Locating a crystal with a chosen longitudinal speed of sound among crystals that contain carbon

The question here is which of 8 crystals that contain carbon has a longitudinal speed of sound of 5.67 km/s to within 0.10 km/s. We calculate the longitudinal speed of sound candidate by candidate with PET-MAD-S 1.6, using UPET.

The following table collects the volume per atom for each candidate, as obtained in earlier calculations.

```
candidate    structure  volume per atom (Å³)
Ti3CN2            C2/m                   9.8
TiNbCN              Cm                  10.5
ZrVCN           P4/mmm                  11.0
GeSn2C           P-4m2                  21.8
HfTaC2            C2/m                  11.7
TaC           P6_3/mmc                  13.0
ZrTaCN          P4/mmm                  11.7
Ti4NbRuC3N3         Pm                  10.1
```

Among crystals that contain carbon, a larger volume per atom has mostly gone together with a lower longitudinal speed of sound in earlier results. This trend guides which candidate we try next.

1. First in line is ZrVCN. Its longitudinal speed of sound is 8.51 km/s.
2. Since the value is too high, the next candidate should have a larger volume per atom. We chose TaC, with 13.0 Å³, and found 5.60 km/s.

This is close enough to 5.67 km/s to satisfy the tolerance, and we take this crystal as the result.